## The effective electron mass of crystals of space group Amm2: selection of a crystal with the wanted value

From 11 crystals of space group Amm2, a crystal with an effective electron mass of 0.561 mₑ, within 0.020 mₑ, is to be found. Candidates are calculated singly with PBE in ABINIT 10.8.3. From previous calculations, the minimum direct gap is available for each candidate. These values are given below.

```
candidate   minimum direct gap (eV)
MgZn2CdO4                     0.791
CsNbO3                        4.229
NbInPb2O6                     2.801
Li8GePbO8                     1.930
Ba3Ti2PbO9                    1.654
BaZr2SnO6                     3.491
Ag5PS4Cl2                     1.581
Ga4AsP3                       1.096
Sr2ZrHfO6                     3.877
Ba2ScTaO6                     1.821
Li8SiGeO8                     4.460
```

Earlier results for crystals of space group Amm2 show that those with a larger minimum direct gap mostly have a larger effective electron mass. This is used to guide the choice of candidates. For NbInPb2O6, the first candidate, the effective electron mass comes out as 0.796 mₑ. This is too high, so a crystal with a smaller minimum direct gap is taken next: Ba3Ti2PbO9, with 1.654 eV. It gives 0.562 mₑ. This crystal is therefore the one that was sought, and the search ends.